Calculations with PBE+D3(BJ) in GPAW are used to find out at which biaxial strain in the (0001) plane the strain normal to the plane of MoS2 (P6_3/mmc) equals -0.543 %, to within 0.070 %. The set of settings for which runs can be carried out is fixed to -2, -1, +1 and +2 %.

A first run is made at +2 %. It gives -0.670 %. So far the value is too low. It is known that a crystal that is stretched in a plane usually gets thinner across it, and this points to -1 % as the next setting. The run there returns 0.349 %. The target lies between the results at -1 % and +2 %, so the next run is at +1 %, between the two. It gives -0.344 %. No available setting meets the tolerance. The neighbouring settings +1 % and +2 % give results on either side of -0.543 %, and of the two, +2 % comes closest with -0.670 %. Interpolating linearly between them places the target near +1.6 %.